The aim is to find, among 12 crystals that contain tungsten, one with a formation energy of -0.77 eV/atom, within 0.07 eV/atom. Candidates are calculated one after another with revTPSS in VASP 6.6.1. The known mean atomic masses of the candidates are listed below.

```
candidate,mean atomic mass (u)
WS3 (P4/ncc),70.00
Ti2WSi2 (P4/mbm),67.15
Ga3In3WO12 (R3),48.92
VWC2 (Pmm2),64.70
CrWO6 (P4mm),41.48
W2MoSi3Ge3 (I4mm),85.09
NbWC2 (Pmm2),75.19
WSe3 (P-1),105.19
AgW (Pmma),145.86
TaCo6W (Fm-3m),89.80
WO3 (P4/ncc),57.96
TaWC2 (Pmm2),97.20
```

Previous results for crystals that contain tungsten suggest a link: a higher mean atomic mass mostly comes with a higher formation energy. The choice of candidates follows this.

The first calculation, for W2MoSi3Ge3, gives -0.36 eV/atom. Too high. The search moves to a lower mean atomic mass and takes WS3 (70.00 u). Its result is -0.21 eV/atom. For WS3 the value went the wrong way, contrary to the rule of thumb. The mean atomic mass alone does not decide the outcome, and the search continues. Since the value is too high, WO3 is chosen next for its lower mean atomic mass, 57.96 u. It gives -1.97 eV/atom. The last two results, on a straight line, point to a mean atomic mass of about 66.17 u. Among those left, Ti2WSi2 is closest with 67.15 u. Its result is -0.76 eV/atom. The result meets the target value -0.77 eV/atom. This crystal is the one sought, found after four runs.